Calculations with CHGNet 0.3.0 in the chgnet package were used to locate the thickness of a film with (001) faces at which the mean nearest-neighbour distance of SiO2 (P4_12_12) came to 1.600 Å, within 0.001 Å. Only the settings 7.1, 8.9, 10.7 and 12.4 Å were available for the calculations.

At 7.1 Å, the initial run resulted in 1.588 Å.

With the first result too low at an end of the available range, all remaining candidates lay on a single side. 10.7 Å was tried next and gave 1.599 Å.

This value fell within the tolerance, so the search was concluded after two runs.